The aim was to find the pressure at which the minimum direct gap of WS3 (P-42_1m) reached 0.810 eV, within 0.030 eV. This was determined by calculations with PBE+D3(BJ) in VASP. Only the settings 0, 0.5, 1 and 2 GPa were accessible to the calculations.

The first run, at 0 GPa, gave 1.125 eV.

Because the opening run sat at an extreme of the range and its result exceeded the target, the search continued from the one side left open. Setting 1 GPa was tried next and yielded 0.818 eV. This met the target of 0.810 eV within the tolerance, and no further runs were made.